Finding the pressure at which MgZnSn2O4 (P4/nmm) reaches a given change in volume per atom

The change in volume per atom of MgZnSn2O4 (P4/nmm) should reach −7.7 %, within 0.3 %. The pressure needed for this is found from PBE+D3(BJ) calculations in the unnamed code. Calculations are available only at the following settings: 1, 2, 3 and 4 GPa.

The search begins at 1 GPa, with a result of −2.5 %. A value that is too high at an extreme setting leaves one direction open. The search moves to 3 GPa, which gives −6.3 %.

A straight line through the two latest runs gives about 3.7 GPa. Rounded to the nearest setting, 4 GPa, the run yields −7.8 %. The value falls inside the tolerance around the target, −7.7 %, and the search ends.